The goal was to identify which of 9 crystals of space group Cm has a minimum direct gap of 2.363 eV to within 0.080 eV. For this purpose, the minimum direct gap was calculated with HSE06 in VASP, one candidate after another. The crystal structures used in these calculations had been relaxed beforehand with PBEsol.

The known values of the mean atomic mass for the candidates are collected in the following table.

| candidate | mean atomic mass (u) |
|---|---|
| Al2In2PN3 | 44.6 |
| CdHg2Te3 | 149.4 |
| Al6As5P | 47.3 |
| Ge4SnTe3Se2 | 95.0 |
| CdHg2S3 | 101.6 |
| Si3Ge3Sn2 | 67.4 |
| CdHg2Se3 | 125.1 |
| Ge4PbTe3Se2 | 103.8 |
| Zn2MoSiO7 | 33.3 |

For crystals of space group Cm, a higher mean atomic mass has mostly been found alongside a smaller minimum direct gap in earlier results, which informed the order in which candidates were examined.

For the first candidate, CdHg2S3, we obtain a minimum direct gap of 0.967 eV. This is below the target, so we turned to a crystal with a lower mean atomic mass, namely Al6As5P (47.3 u), which gives 2.380 eV. Its value matches the target of 2.363 eV within the tolerance, so this is the crystal that was sought.